# Screening zinc vacancies by defect formation energy

The search covers 9 zinc vacancies and seeks a defect formation energy of 2.50 eV, within 0.10 eV. Each step is one SevenNet-0 calculation in SevenNet.

From earlier calculations, the candidates have the following outward shifts of the neighbours:

| candidate | crystal structure | defect | mean outward shift of neighbours (Å) |
|---|---|---|---|
| MgZn2O3 | P3m1 | Zn vacancy (site 2 of 4), cell of 35 atoms | 0.4 |
| Mg2Zn3S5 | R3m | Zn vacancy (site 2 of 3), cell of 29 atoms | 0.1 |
| Zn5TeC2 | P-62m | Zn vacancy (site 2 of 2), −2% biaxial strain in the (0001) plane, cell of 23 atoms | 0.1 |
| Zn2SeS | P-4m2 | Zn vacancy, cell of 31 atoms | -0.1 |
| Mg2ZnCdO4 | P3m1 | Zn vacancy, cell of 31 atoms | 0.3 |
| Zn2Hg2SeS3 | P3m1 | Zn vacancy (site 2 of 2), cell of 31 atoms | 0.0 |
| MgZnSn2O6 | R3 | Zn vacancy, cell of 39 atoms | 0.1 |
| ZnGa2O4 | spinel | Zn vacancy, cell of 27 atoms | 0.1 |
| Zn6CdO7 | C2/m | Zn vacancy (site 2 of 3), cell of 41 atoms | 0.2 |

Since earlier results for zinc vacancies mostly pair a larger outward shift of the neighbours with a higher defect formation energy, the search is guided by the outward shift of the neighbours.

For the Zn vacancy in ZnGa2O4, the first candidate, the defect formation energy is 6.24 eV. To lower the result, the next crystal has a smaller outward shift of the neighbours: the Zn vacancy in Zn2SeS, -0.1 Å, giving 2.57 eV. This crystal meets the target 2.50 eV, and the search ends.